Which of 11 single layers had an ionisation energy of 6.1 eV, within 0.1 eV? We calculated one candidate after another with r2SCAN in VASP. Before these calculations, the crystal structures were relaxed with PBE.

Earlier calculations had given the band gap for every candidate, as listed below.

| candidate | band gap (eV) |
|---|---|
| Hf3TeSeS4 | 1.11 |
| Sb2Te3 | 0.90 |
| SiP | 2.21 |
| SnBrN | 1.71 |
| Hg2WO4 | 2.93 |
| In2TlI3 | 2.60 |
| Pt2SnS6 | 2.18 |
| Sb2Se3 | 0.97 |
| TiSnF8 | 4.27 |
| As2Te3 | 0.69 |
| MgSnBr6 | 2.46 |

Earlier results for single layers showed that those with a larger band gap mostly had a higher ionisation energy, and this guided the choice. The first candidate was MgSnBr6, with an ionisation energy of 7.7 eV. The value exceeded the target, so we moved to a smaller band gap and took SnBrN (1.71 eV), which gave 6.6 eV. Following a straight line through the last two points to a band gap of about 1.37 eV, we chose Hf3TeSeS4 (1.11 eV). The result was 6.1 eV. With this result the crystal was identified, and the search was complete.